**Selecting from crystals that contain tin by minimum direct gap**

Among 9 crystals that contain tin, the search looks for a minimum direct gap of 1.13 eV, within 0.07 eV. Each candidate is calculated in turn with r2SCAN in VASP. All crystal structures had first been relaxed with r2SCAN+rVV10.

Each candidate's mean atomic mass is known beforehand, as listed below.

\begin{tabular}{lrr}
\hline
candidate & structure & mean atomic mass (u) \\
\hline
GeSnTeSe & Pm & 99.5 \\
MgSnO2 & P4/nmm & 43.8 \\
Sn2OF2 & C2/m & 58.3 \\
Ca2GeSnF8 & P4mm & 35.3 \\
Sn2TeSe & Pmn2\_1 & 111.0 \\
SnPbSe2 & Amm2 & 121.0 \\
GeSnS3 & P2\_1/c & 57.5 \\
GeSnSe2 & Pmn2\_1 & 87.3 \\
ZnSnO2 & P4mm & 54.0 \\
\hline
\end{tabular}

The choice is guided by earlier results for crystals that contain tin: where the mean atomic mass is higher, the minimum direct gap is mostly smaller.

The search starts with MgSnO2, which gives 2.31 eV.

That is too high, so a crystal with a higher mean atomic mass is next: Sn2OF2, at 58.3 u. It gives 2.73 eV.

The rule of thumb fails for Sn2OF2, whose result moved off target. Since mean atomic mass is not all that counts, more candidates follow. To bring the result down, we look for a crystal with a higher mean atomic mass. GeSnTeSe, at 99.5 u, gives 0.86 eV.

The last two results, on a straight line, call for a mean atomic mass near 93.6 u. GeSnSe2 comes closest with 87.3 u and gives 1.13 eV.

That matches the target of 1.13 eV, so this is the crystal sought. The search ends after four runs.